The target is a lattice parameter a of 7.11 Å for CaAgAs (P-62m), within 0.01 Å, and the setting to find is the share of As replaced by P. The runs used PBEsol in VASP. We can only run the calculations at 0, 33.3, 66.7 and 100 %.

I started at 33.3 %, which gives 7.05 Å. Too low. One point does not tell which way to move, so the next run is at 100 % and gives 6.93 Å.

Since that step went the wrong way, the next setting is 0 %, on the other side, giving 7.10 Å. The result is within the tolerance. The search is finished after three runs.